**Finding the biaxial strain in the (001) plane that gives AuPdSn8 (C222) a target density of states near the Fermi level**

The question is which biaxial strain in the (001) plane gives AuPdSn8 (C222) a density of states near the Fermi level of 0.441 states/eV per atom, within 0.004 states/eV per atom. Runs at several settings with PBE in VASP answer it. For reference, the available settings are -2, -1, 0, +1 and +2 %, and no others.

At 0 %, the first calculation yields 0.419 states/eV per atom. The value is below the target, and a single run cannot tell the direction, so we try +2 % next. The result is 0.470 states/eV per atom.

A linear estimate from the last two runs puts the target near +0.9 %. The closest setting that can be used is +1 %, and it gives 0.440 states/eV per atom. This lies within the tolerance, so the search ends after three runs.